Finding the pressure that gives Hf3Nb2C5 (R-3m) a chosen lattice parameter c

Task: find the pressure that gives Hf3Nb2C5 (R-3m) a lattice parameter c of 39.240 Å, within 0.020 Å. The answer comes from PBEsol calculations done in the unnamed plane-wave code. Only 0, 2.5, 5 and 10 GPa are possible as settings for the runs.

At 0 GPa, the first value is 39.364 Å. So far the result is too high. It is known that pressure usually shortens the lattice parameters. This points to 5 GPa as the next setting, which gives 39.136 Å. By a linear estimate from the last two runs, the target lies at about 2.7 GPa. The next run uses the nearest setting, 2.5 GPa, and gives 39.249 Å. This is within the tolerance. The search is complete.